The question is at which share of Sc replaced by In the density of ScN (rock salt) reaches 8.57 g/cm³, within 0.20 g/cm³. Calculations with PBEsol in VASP answer it. Calculations are available only at 0, 33.3, 66.7 and 100 %.

The initial run at 33.3 % yields 5.85 g/cm³. Since the value is too low and one run leaves the direction open, the next run is at 100 %, giving 8.51 g/cm³. The result meets the target of 8.57 g/cm³ within the tolerance, so the search stops here.